### The biaxial strain in the (001) plane at which CuO (P4_2/mmc) reaches a target density

The task: find the biaxial strain in the (001) plane at which CuO (P4_2/mmc) has a density of 5.89 g/cm³, to within 0.01 g/cm³. We compute with PBE in CP2K. The set of possible settings consists of -1.5, -0.75, 0, +0.75 and +1.5 % and nothing in between.

We start at 0 % and obtain 5.79 g/cm³. We know that stretching a crystal usually lowers its density. With the current value too low, this points to -0.75 %, which yields 5.84 g/cm³. The linear estimate from the last two runs points to about -1.50 %. We run at -1.5 %, the closest available setting, and obtain 5.90 g/cm³. That is close enough to the target 5.89 g/cm³, and the search ends. It takes three runs in total.